Finding the strain along [100] under uniaxial stress that sets the band gap of V2MoO8 (Cmm2)

This search finds the strain along [100] under uniaxial stress for which the band gap of V2MoO8 (Cmm2) equals 2.180 eV within 0.007 eV. Calculations: HSE06, the unnamed code. The structures were relaxed beforehand with r2SCAN. The search is limited to -1, 0, +1 and +2 %. Runs at other settings are not possible.

A first calculation at 0 % returns 2.226 eV. This is too high. One run does not show which way to go, so we try +2 %. It gives 2.150 eV. A linear estimate from the last two runs points to about +1.2 %. We run the nearest setting, +1 %, and get 2.183 eV. The value is close enough. The search ends after three runs.